Adjusting biaxial strain in the (0001) plane to reach a specified minimum direct gap in PtSnSeS3 (P3m1)

For PtSnSeS3 (P3m1), the biaxial strain in the (0001) plane is varied until the minimum direct gap comes to 1.792 eV, within 0.010 eV. The calculations use GLLB-SC in GPAW. Structure relaxation was done separately, with PBE+D3(BJ), before these calculations. Calculations are limited to -0.8, 0, +0.8 and +1.6 %.

The first run, at 0 %, gives 1.696 eV. Since one run cannot show the direction, and the value is below the target, the next run is at +1.6 %. It yields 1.517 eV.

A linear estimate from the last two runs puts the target near −0.86 %. The next run is at −0.8 %, the closest setting available, and gives 1.787 eV. That meets the target of 1.792 eV. Search complete.